This entry records a search for the biaxial strain in the (0001) plane that brings the volume per atom of FeCo4Ni (P3m1) to 10.80 Å³, with a tolerance of 0.01 Å³. Each run uses SevenNet-0 in SevenNet 0.13.0. The settings open to calculation are limited to -0.5, 0, +0.5 and +1 %.

A first run at +1 % yields 11.04 Å³. At this stage the result is too high. It is known that stretching a crystal usually gives it more volume, so the search moved to +0.5 %, which gave 10.96 Å³.

The last two runs, joined by a straight line, reach the target at approximately -0.50 %. The next run is therefore at -0.5 %, which gives 10.80 Å³. The result is within the tolerance, and no further runs are needed.